We have 10 crystals that contain zinc. We want one with a band gap of 1.9 eV, give or take 0.1 eV. Each candidate is calculated in turn with TPSS in VASP. The atomic positions and cells had already been relaxed with r2SCAN. The mean atomic mass is available for all candidates:

```
candidate	structure	mean atomic mass (u)
ZnPb2Te3	I4/mmm	143.8
Zn3Se2S	Immm	64.4
MgZn2Se3	Imm2	65.3
MgZnO2	P4mm	30.4
Zn3TeSeS	Imm2	72.5
MgZnO2	Cmmm	30.4
ZnIn2Se4	Aem2	87.3
Zn2SbBr	R-3m	83.1
Zn3Te2Se	C222	88.4
Mg2ZnNiF8	P-1	27.1
```

The trend holds within crystals that contain zinc. Earlier results link a higher mean atomic mass to a smaller band gap in most cases. So the mean atomic mass guides the choice. We calculate Mg2ZnNiF8 first. Its band gap is 2.4 eV. Too high. The next choice is MgZnO2 (P4mm), whose mean atomic mass is higher, at 30.4 u. Its result is 2.0 eV. This is the crystal we wanted. No further candidates are needed.